At what pressure does Ga2AsP (R3m) have a minimum direct gap of 0.969 eV, within 0.007 eV? Calculations with PBEsol+SOC in GPAW 26.7.0 answer this. Structural relaxation preceded these calculations and was done with r2SCAN. The data cover the settings 0, 0.5, 1, 1.5 and 2 GPa and no others.

The search begins at 0.5 GPa, with a result of 0.933 eV. Since one run cannot show the direction, a second is made at 0 GPa after this low value. It returns 0.894 eV.

A straight line through the last two runs reaches the target at about 0.96 GPa. The nearest available setting is 1 GPa, which gives 0.969 eV. The search is complete after three runs, since the result lies within the tolerance.